The task is to find, among 10 crystals of space group P2/m, one with a Debye temperature of 344 K to within 10 K. Candidates are calculated one by one with MACE-MPA-0 in MACE 0.3.16.

The following table gives, for each candidate, the mean nearest-neighbour distance as found in earlier calculations.

```
candidate	mean nearest-neighbour distance (Å)
Hf3NbO8	2.09
Co5Si3Ge2	2.38
Ni2AgAu	2.72
MnFe3NiPt3	2.60
ZrTiCr2N4	2.10
IrRu3O8	1.97
Al2CuRh	2.56
Co2RhRu	2.41
SrLi8CdB4O12	1.66
ScAl2InN4	2.13
```

Earlier results for crystals of space group P2/m show that those with a larger mean nearest-neighbour distance mostly have a lower Debye temperature. This guides the choice of candidate.

The search begins with Co2RhRu, which gives 330 K. With the result below the target, Co5Si3Ge2 follows, having a mean nearest-neighbour distance of 2.38 Å, which is smaller. Its result is 349 K. This crystal meets the target within the tolerance and is the one sought, found after two runs.